**Target elastic constant C11 of Rb2KNb3O9 (P3m1) and the corresponding share of Nb replaced by Ta**

Calculations with PBEsol in the unnamed plane-wave code were used to find the share of Nb replaced by Ta at which Rb2KNb3O9 (P3m1) attains an elastic constant C11 of 227.5 GPa, within 3.0 GPa. No settings other than 0, 33.3, 66.7 and 100 % can be used in the calculations.

The calculation at 100 %, the first of the series, gave 281.0 GPa. With the first run placed at the end of the range and its value found to be too high, the settings on one side were excluded. The calculation at 66.7 % followed and gave 255.1 GPa. According to a straight line through the two latest results, the target lies at about 31 %. At 33.3 %, the nearest possible setting, 235.3 GPa was obtained. Since the last step approached the target without reaching it, the setting was moved further, to 0 %, yielding 218.3 GPa. The search was concluded without success. Neighbouring settings 0 % and 33.3 % give results on either side of 227.5 GPa, but outside the tolerance. A linear estimate puts the target at roughly 18 %, while the best available result is 235.3 GPa, for 33.3 %.

All runs are summarized below in chronological order.

```
share replaced (%)  C11 (GPa)
100                     281.0
66.7                    255.1
33.3                    235.3
0                       218.3
```